Selecting a crystal with a target minimum direct gap from crystals of three elements

To identify a crystal with a minimum direct gap of 2.50 eV (tolerance 0.20 eV) among 13 crystals of three elements, HSE06 calculations were run in the unnamed plane-wave code for one candidate at a time. All crystal structures had been relaxed with PBE before these calculations.

The search was guided by the known mean atomic mass of each candidate, given in the table below.

```
candidate,structure,mean atomic mass (u)
Cd2As2O7,C2/m,44
ZrHfO4,C2/m,56
HfPbO3,cubic perovskite,87
Al2In3N5,R3m,47
SnPb6Se7,I4/mmm,137
GaIn4As5,I-4m2,90
LuB3O6,C2,30
Pb3Se2S,Immm,135
Sc3Ga2N5,C2/m,34
HfTiO4,C2/m,48
ZrTiS4,P-4m2,45
MgTiO3,R-3,24
HgPbS2,I4/mcm,118
```

Candidates were selected using the trend found earlier for crystals of three elements: a higher mean atomic mass mostly came with a smaller minimum direct gap.

1. For ZrTiS4, the first crystal calculated, the result was 1.12 eV.
2. Since the value fell short of the target, the next candidate had a lower mean atomic mass. This was LuB3O6 (30 u), which gave 6.93 eV.
3. Fitting a straight line to the last two points gave a mean atomic mass of roughly 41 u for the target. The candidate nearest to this, Cd2As2O7 (44 u), gave 3.80 eV.

The search ended without a match. From the results obtained and the rule that guided the search, the mean atomic mass of the wanted crystal was expected to lie between 44 u and 45 u, but none of the untried candidates fell in that range. The closest result was that of Cd2As2O7, at 3.80 eV.